**The strain along [001] under uniaxial stress at which Y2TaNbO8 (C2) reaches a chosen maximum zone-centre phonon frequency without LO shift**

I looked for the strain along [001] under uniaxial stress at which Y2TaNbO8 (C2) has a maximum zone-centre phonon frequency without LO shift of 806.2 cm⁻¹, allowing 0.7 cm⁻¹ either way, using PBEsol in the unnamed code. Please keep in mind that the runs are restricted to -1.5, -0.75, 0, +0.75 and +1.5 %.

A first run at 0 % gave a value of 802.5 cm⁻¹.

This value is too low. As one run does not show which way to go, I tried -0.75 % next, which gave 805.9 cm⁻¹.

As this is within the tolerance, no further runs were needed. The search took two runs in total.